The question is which share of Hf replaced by Zr gives Hf3N2 (R-3m) a lattice parameter a of 5.544 Å, within 0.006 Å. Runs at several settings with r2SCAN in VASP answer it. For reference, the available settings are 0, 16.7, 66.7, 83.3 and 100 %, and no others.

At 66.7 %, the first calculation yields 5.619 Å. Since the result is too high and the direction is not yet known, the next run is at 16.7 %. It yields 5.558 Å. A straight line through the last two runs reaches the target at about 5 %. The nearest available setting is 0 %, which gives 5.542 Å. The result meets the target within the tolerance, which ends the search after three runs.